# Which biaxial strain in the (001) plane gives MnAu2 (I4/mmm) the wanted in-plane stress

To find the biaxial strain in the (001) plane that gives MnAu2 (I4/mmm) an in-plane stress of 4.5 GPa within 0.5 GPa, I ran AM05 calculations in VASP 6.6.1. We can only run the calculations at -3, -1.5, +1.5 and +3 %.

Starting at −3 % gives −4.4 GPa.

The value so far is too low. Since more stretching needs more tensile stress, the next run was +1.5 %, which gave 2.2 GPa.

The last two runs give a linear estimate of about +3.1 %. The next run is at +3 %, the nearest setting, and gives 4.7 GPa.

That is close enough to 4.5 GPa, so no further runs are needed.